# Pressure as a means to set the shortest interatomic distance of SnTe (rock salt)

This section finds the pressure at which SnTe (rock salt) has a shortest interatomic distance of 3.030 Å, within 0.020 Å. The runs use r2SCAN in the unnamed plane-wave code. The available runs are limited to -2, -1, 0, 0.9, 9, 15, 22.5 and 30 GPa.

Starting at 0 GPa, the value is 3.185 Å. The result so far is too high. Since pressure usually brings the atoms closer together, the next setting is 0.9 GPa. It gives 3.164 Å. A straight line through the last two points crosses the target at about 6.64 GPa. The run at 9 GPa, the nearest setting, gives 3.032 Å. That is within the tolerance, so no further run is needed.